Target: elastic constant C11 of Li2ZrN2 (P-3m1) equal to 381.55 GPa ± 3.00 GPa, varying the biaxial strain in the (0001) plane. Method: PBEsol, run in Quantum ESPRESSO. Only the settings -1.6, -0.8, 0, +0.8 and +1.6 % can be computed.

The search begins at 0 %, where the value obtained is 366.58 GPa. The value falls short of the target, and the direction of the dependence is not yet known. A second run at -0.8 % gives 382.10 GPa. The result lies within the tolerance, so the search ends here.